### Finding the biaxial strain in the (0001) plane that gives NaInO2 (R-3m) the minimum direct gap we want

At what biaxial strain in the (0001) plane does the minimum direct gap of NaInO2 (R-3m) reach 2.04 eV, to within 0.01 eV? In this example we answer that question with PBEsol calculations in Quantum ESPRESSO. You cannot pick any setting you like, though. A run can be carried out at 0, +1.2, +2.4 and +3.6 % only.

We begin at 0 %, which gives 2.10 eV. Our first run sat at one end of the range of settings, and the value it gave was too high. The only way forward is towards the other end, so we try +1.2 % next and obtain 2.03 eV.

That is close enough to the target of 2.04 eV, and we can stop. If we interpolate between runs, the value would be exactly 2.04 eV at roughly +1.03 %.